### Volume per atom of In4SiO8 (C2/m) as a function of pressure

Question: at which pressure does the volume per atom of In4SiO8 (C2/m) reach 12.897 Å³, within 0.080 Å³? We answer this with WC calculations in SIESTA. The list of possible settings is fixed: 0, 4, 8, 12 and 16 GPa. Runs at other settings are not possible.

We start at 12 GPa. The result is 11.647 Å³.
So far the result is too low. From physics, pressure lowers the volume per atom. The next setting is chosen on the side this points to. 8 GPa gives 11.909 Å³.
We moved in the right direction but fell short. So we go on to 0 GPa. The result is 12.948 Å³.
That is close enough to 12.897 Å³. We stop after three runs.
An interpolation between runs places the exact value of 12.897 Å³ at about 0.39 GPa.